A screen of crystals that contain carbon by transverse speed of sound

The aim is to find, among 9 crystals that contain carbon, a crystal whose transverse speed of sound is 4.1 km/s to within 0.1 km/s. Candidates were calculated one after another using PBEsol in the unnamed code. The table below gives, for each candidate, the volume per atom obtained in earlier calculations.

```
candidate         volume per atom (Å³)
ZrAlC2 (R-3m)                     11.3
TaAlC2 (P4/mmm)                   10.4
W2C (CdI2 type)                   12.3
Zr2CN (P4/mmm)                    12.3
LuB2C2 (P4/mbm)                    9.5
Ti3CN2 (Immm)                      9.5
YInCO (P6_3mc)                    15.4
TiNb2GeC4 (P3m1)                  13.1
W3Mo2C5 (P-6m2)                   10.2
```

Within crystals that contain carbon, the volume per atom and the transverse speed of sound have mostly moved in opposite directions in earlier results, those with a larger volume per atom having a lower transverse speed of sound. The next candidate is chosen accordingly. The first candidate is W3Mo2C5, whose transverse speed of sound comes out as 4.7 km/s. As the result exceeds the target, the search moves to a larger volume per atom. The next candidate, TaAlC2 (10.4 Å³), yields 4.4 km/s. To lower the result, a candidate with a larger volume per atom is needed. ZrAlC2, at 11.3 Å³, gives 4.0 km/s. This is the crystal that was looked for, and the search concludes after three runs.